Finding the strain along [11-20] under uniaxial stress that gives CoRh (R-3m) a chosen volume per atom

The task was to set the strain along [11-20] under uniaxial stress so that CoRh (R-3m) had a volume per atom of 12.733 Å³, within 0.009 Å³. Calculations with PBE in VASP answered it. The available settings were -1, 0, +1 and +2 %. No others could be used.

The first run was at 0 %. It gave 12.799 Å³.

The current value was too high. The next step followed from the fact that stretching a crystal usually gives it more volume. We chose -1 %. It gave 12.738 Å³.

This lay within the tolerance of the target, so we stopped.